**Finding the biaxial strain in the (001) plane at which AlBN2 (P-4m2) reaches a given phonon-limited electron mobility at 300 K in the strained plane**

In this exercise we look for the biaxial strain in the (001) plane at which AlBN2 (P-4m2) has a phonon-limited electron mobility at 300 K in the strained plane of 397.39 cm²/(V s), within 20.00 cm²/(V s). The calculations are done with PBEsol in Quantum ESPRESSO. For the mobility, the bands were fitted to HSE06 in VASP, and the electron–phonon couplings come from a GGA in Quantum ESPRESSO. In this exercise the calculations can be carried out only at the settings 0, +1.5, +3 and +4.5 %, so the answer must be chosen from among these values.

The first run, at 0 %, gives 774.36 cm²/(V s). With the first setting taken from one end of the range, the value it gives is too high, and so the search can only continue in one direction. Moving on to +1.5 %, we obtain 698.56 cm²/(V s).

The last step went the right way but not far enough, so we continue further to +3 %. This gives 565.52 cm²/(V s). If the last two results are joined by a straight line, the target falls at about +4.9 %. We calculate at +4.5 %, the available setting nearest to it, and get 387.48 cm²/(V s). That is close enough to 397.39 cm²/(V s) to meet the tolerance, and the search is therefore finished.